# Selecting among crystals of space group P3m1 that contain selenium by elastic constant C11

Among 15 crystals of space group P3m1 that contain selenium, we searched for one with an elastic constant C11 of 72.13 GPa, within 1.00 GPa, calculating the elastic constant C11 with PBEsol in the unnamed plane-wave code for one candidate at a time. The following table lists the candidates together with their mean nearest-neighbour distance, taken from earlier calculations.

| candidate | mean nearest-neighbour distance (Å) |
|---|---|
| Cd4Hg2SeS5 | 2.54 |
| Cd4TeSe3 | 2.65 |
| ZnHgTeSe | 2.59 |
| Zn3HgSe2S2 | 2.38 |
| BeCdHgSe3 | 2.42 |
| Zn2Cd2Te3Se | 2.63 |
| MgZn5Se2S4 | 2.34 |
| Zn3TeSeS | 2.43 |
| InAgSe2 | 2.58 |
| Hg6SeS5 | 2.55 |
| Zn5HgTe5Se | 2.60 |
| Zn5CdTe3Se3 | 2.52 |
| Cd4Te2SeS | 2.65 |
| Zn6Te3Se2S | 2.47 |
| Cd5HgSe3S3 | 2.57 |

The selection relied on a trend observed earlier for crystals of space group P3m1 that contain selenium: where the mean nearest-neighbour distance was larger, the elastic constant C11 was mostly lower.

The search started with InAgSe2 and obtained 67.42 GPa. The result fell short of the target, so a candidate with a smaller mean nearest-neighbour distance was calculated next. For Cd4Hg2SeS5, with 2.54 Å, the result was 87.62 GPa. The last two results, joined by a straight line, pointed to a mean nearest-neighbour distance of about 2.57 Å. Among those left, Cd5HgSe3S3 was closest at 2.57 Å, and it gave 82.82 GPa. The interval from 2.57 Å to 2.58 Å in mean nearest-neighbour distance was indicated by the results and the search rule as the location of the wanted crystal. No untried candidate lay within it, so the search was closed. The closest computed value was that of InAgSe2, 67.42 GPa.